**Density of states near the Fermi level of InTe (rock salt) as a function of biaxial strain in the (001) plane**

We sought the biaxial strain in the (001) plane at which the density of states near the Fermi level of InTe (rock salt) reaches 0.36 states/eV per atom within 0.01 states/eV per atom, using PBE+D3(BJ) calculations in Quantum ESPRESSO 7.5. Calculations are available only at the following settings: -3.6, -2.4, -1.2 and 0 %.

The first setting, 0 %, gives a value of 0.46 states/eV per atom.

The first run used the extreme setting and returned a value that was too high. This left settings on a single side of it, of which −2.4 % was tried next. The result was 0.41 states/eV per atom.

The direction was correct but the step too small, and a further run at −3.6 % yields 0.36 states/eV per atom.

This agrees with the target of 0.36 states/eV per atom within the tolerance, and the search ends after three runs.